# Screening crystals of space group P3m1 for a particular Debye temperature

Calculations with PET-OMAD-S in UPET are used to identify which of 11 crystals of space group P3m1 reaches a Debye temperature of 289.62 K, within 9.00 K. The candidates are treated one at a time. For each candidate, the mean atomic mass is available in advance, as shown here.

| candidate | mean atomic mass (u) |
|---|---|
| ZnCd2Se3 | 88 |
| MgPbAs2 | 95 |
| Al3AsPN | 33 |
| In3SbP2 | 88 |
| TaNbSi | 101 |
| MgHgS2 | 72 |
| SiSn | 73 |
| InB2SbP2 | 53 |
| Mg3Zn3TeS5 | 46 |
| GePb5C4 | 116 |
| Ga2CS | 46 |

Earlier results for crystals of space group P3m1 show that those with a higher mean atomic mass mostly have a lower Debye temperature, and this guides the choice among the candidates.

Beginning with MgPbAs2, the Debye temperature is found to be 179.11 K. The result falls short of the target, and the search turns to a lower mean atomic mass. The choice is SiSn, at 73 u, which yields 274.05 K. A linear estimate from the last two results gives a mean atomic mass of about 69 u. MgHgS2 is nearest among those left. Its mean atomic mass is 72 u, and it gives 200.27 K. Despite its mean atomic mass, MgHgS2 leaves the value further from the target than before. The guide is imperfect, and the search goes on from here. With the value below the target, Mg3Zn3TeS5 is chosen for its lower mean atomic mass of 46 u. Its result is 289.95 K. This crystal fulfils the requirement, and no further candidates need to be examined.